I looked for the biaxial strain in the (11-20) plane at which Ge (P6_3/mmc) has a mean nearest-neighbour distance of 2.476 Å, within 0.002 Å. The runs used PBEsol in VASP 6.6.1. The calculations can only be done at 0, +1.5, +3 and +4.5 %, so those are the values to pick from.

First I tried +1.5 %. The result was 2.464 Å. The value so far is too low. We know that stretching a crystal usually moves its atoms apart. So I tried +4.5 % next. It gives 2.489 Å. A straight line through the last two runs reaches the target at about +2.9 %. The nearest available setting is +3 %. It gave 2.476 Å. This lies within the tolerance of the target. The search took three runs.